The task is to find, among 11 crystals of space group I4mm, a crystal whose product of resistivity and mean free path is 17.084 ×10⁻¹⁶ Ω m², within 0.400 ×10⁻¹⁶ Ω m². Each candidate is calculated in turn with PBE as implemented in VASP. Earlier calculations provide the volume per atom for every candidate. These values are collected below.

| candidate | volume per atom (Å³) |
|---|---|
| NiCu3Ru | 12.184 |
| CoCuPt | 13.040 |
| CoNiCu | 11.253 |
| WSiGe | 14.552 |
| TiNb2CN2 | 10.616 |
| Nb2VCN2 | 10.405 |
| TaNbMo | 17.334 |
| HfTaNbN3 | 11.149 |
| FeCoPd | 12.953 |
| CoCuRu | 12.248 |
| ZrHf2C2N | 12.426 |

Earlier results for crystals of space group I4mm show that those with a larger volume per atom mostly have a larger product of resistivity and mean free path. This tendency guides the choice among the candidates. Starting with WSiGe, we obtain a product of resistivity and mean free path of 43.590 ×10⁻¹⁶ Ω m². Since the result is too high, the next candidate should have a smaller volume per atom. We choose Nb2VCN2, with 10.405 Å³, and obtain 6.674 ×10⁻¹⁶ Ω m². The last two results define a straight line that reaches the target at a volume per atom of about 11.574 Å³. The nearest candidate still available is CoNiCu, with 11.253 Å³, and its result is 6.989 ×10⁻¹⁶ Ω m². With the result below the target, we continue with CoCuPt, whose volume per atom is larger at 13.040 Å³. It gives 7.569 ×10⁻¹⁶ Ω m². For the wanted crystal, the guiding rule and the computed results point to a volume per atom in the range from 13.040 Å³ to 14.552 Å³. None of the candidates not yet tried lies within that range, and so the search stops after the four runs. The nearest value we obtained was 7.569 ×10⁻¹⁶ Ω m², for CoCuPt.